This search finds the strain along [0001] under uniaxial stress that gives ZnIn2SnO6 (R3) a uniaxial stress of 2.0 GPa, within 0.4 GPa. Each run is a PBEsol calculation in VASP. Calculations are available only at -2.4, -1.2, +1.2 and +2.4 %.

Starting at -1.2 %, the value is -1.9 GPa. It is known that more stretching needs more tensile stress. The value so far is too low, so the search continues with +2.4 %, which yields 3.8 GPa. A straight line through the two latest results meets the target near +1.3 %, so the next run uses +1.2 % and gives 1.9 GPa. That result meets the target of 2.0 GPa within the tolerance. The search stops after three runs.